At which biaxial strain in the (001) plane does the volume per atom of Co2Rh3Ru (C2/m) come to 12.247 Å³, within 0.030 Å³? We answer this with calculations using PBEsol in VASP. Runs are possible only at -1.2, 0, +1.2 and +2.4 %, and the search therefore stays within this set.

At 0 %, the first calculation yields 12.501 Å³.
The current value is too high. Since stretching a crystal usually gives it more volume, the search moves to −1.2 %, which gives 12.268 Å³.
That meets the tolerance, so no further run is needed.